A search for a target minimum direct gap of BeO (P4_2/mnm) by adjusting the strain along [110] under uniaxial stress

The aim is to find the strain along [110] under uniaxial stress at which the minimum direct gap of BeO (P4_2/mnm) reaches 7.976 eV, within 0.010 eV. Calculations with r2SCAN in the unnamed code are used to answer this. At settings other than -2, -1, 0, +1 and +2 %, no runs could be done.

We start at 0 %, which gives 8.117 eV. This lies above the target. To find out which way to go, a second run is made at −1 %, and it gives 8.161 eV. This moved away from the target, so we go to the other side, to +1 %, which gives 8.056 eV. From a straight line through the last two runs, the target should be reached near +2.5 %. The run at +2 %, the nearest available setting, gives 7.977 eV. This meets the target within the tolerance, which ended the search.

The complete set of runs, in the order in which they were made, is shown in the table below.

| strain (%) | minimum direct gap (eV) |
|---|---|
| 0 | 8.117 |
| −1 | 8.161 |
| 1 | 8.056 |
| 2 | 7.977 |